Among 13 crystals that contain carbon, a crystal with a density of 12.4 g/cm³, within 0.4 g/cm³, was sought by calculating the density of one candidate after another with WC in Quantum ESPRESSO.

Each candidate's mean atomic mass, which is known in advance, appears in the following table.

```
candidate	structure	mean atomic mass (u)
TaC	P6_3/mmc	96.48
SiGeC4N8	P-43m	18.63
NbC	rock salt	52.46
TaWC2	P-6m2	97.20
WC	wurtzite	97.93
TaWSiC	P3m1	101.22
VC	rock salt	31.48
HfSiC2	P6_3mc	57.65
TaWCN	P-6m2	97.70
Sc3PbC	Pm-3m	70.82
LaNiC2	Amm2	55.41
TaNbCN	P-6m2	74.97
ZrNbCN	P4/mmm	52.54
```

In earlier results for crystals that contain carbon, the mean atomic mass and the density mostly rise together, and this relation guided which candidate came next. The initial candidate, Sc3PbC, has a calculated density of 6.4 g/cm³. The result lies below the target, and the search moves to a higher mean atomic mass. For TaWSiC (101.22 u) the calculation yields 12.9 g/cm³. A linear estimate from the two latest results places the target near a mean atomic mass of 98.88 u. The nearest remaining crystal is WC (97.93 u), which yields 13.1 g/cm³. The value for WC departs from the expected trend, and the mean atomic mass is therefore not all that counts. As the value is above the target, TaC is chosen next for its lower mean atomic mass of 96.48 u, and it gives 12.4 g/cm³. Its result meets the target of 12.4 g/cm³ within the tolerance, which identifies it as the crystal sought.